Which of 11 crystals that contain yttrium has an effective electron mass of 0.37 mₑ, to within 0.02 mₑ? We calculate the effective electron mass for one candidate at a time, using PBEsol in the unnamed code. Here is the band gap of each candidate, as found in earlier calculations.

```
candidate            band gap (eV)
RbYSeO (Pmm2)                0.765
Y2ScGaN4 (R-3m)              0.503
Y2Bi3SbBr2O8 (I4mm)          0.960
LaYSi2O7 (C2)                4.752
YMg2TaO6 (P4/mmm)            0.467
YSc2Al2N5 (R-3m)             0.333
YAl2GaN4 (Pm)                2.061
Y2Ti2O7 (Fd-3m)              2.864
YSc4InN6 (Pm)                0.464
LiYS2 (I-42d)                2.830
YAuO2 (R-3m)                 2.526
```

Among crystals that contain yttrium, a larger band gap has mostly gone with a larger effective electron mass in earlier results, and this helps us decide what to try next.

First, YSc4InN6: the calculation gives 0.25 mₑ.

The result is below the target, so the next candidate should have a larger band gap. We choose Y2Bi3SbBr2O8, with 0.960 eV, and get 0.24 mₑ.

The result for Y2Bi3SbBr2O8 has moved away from the target, against the rule of thumb, so band gap is not all that counts. We carry on with the search. We are below the target, so we go to YAl2GaN4, whose band gap is larger at 2.061 eV. This gives 0.26 mₑ.

We are below the target, so we go to Y2Ti2O7, whose band gap is larger at 2.864 eV. This gives 0.84 mₑ.

A straight line through the last two results puts the target at a band gap of about 2.213 eV. Of the crystals left, YAuO2 comes nearest, with 2.526 eV, and it gives 0.37 mₑ.

The result is near enough to 0.37 mₑ, and this crystal is the one we wanted.